This section describes how I searched for the strain along a shortest lattice vector under uniaxial stress at which the ionisation energy of Ge2SeS (single layer) equals 4.693 eV within 0.010 eV, with calculations at the HSE06 level in VASP 6.6.1. All calculations used structures that had previously been relaxed with PBEsol. Only 0, +1, +2 and +4 % can be used as settings.

Starting at 0 %, I obtain 4.557 eV. The value from the first run, taken at an end of the range, was too low. The settings left to try all lie on the same side of it. Of these, +1 % is next, with a result of 4.624 eV. Drawing a straight line through the two most recent results puts the target at roughly +2.0 %. The nearest setting I can use is +2 %. It gives 4.698 eV. The run at +2 % gives 4.698 eV, which meets the target of 4.693 eV.